The task is to find the pressure at which ZrCo2Si2 (I4/mmm) has a density of states near the Fermi level of 0.416 states/eV per atom, to within 0.004 states/eV per atom. The calculations use PBEsol in Quantum ESPRESSO. Only 0, 5, 10, 15 and 20 GPa can be chosen as settings for a run.

We start at 0 GPa and obtain 0.500 states/eV per atom. The first run used a setting at one end of the range, and its value came out too high. That leaves only settings on one side, so the next run uses 10 GPa, which gives 0.452 states/eV per atom. The direction was right, the step too short. At 20 GPa, further on, the result is 0.418 states/eV per atom. Since this lies within the tolerance, we stop here.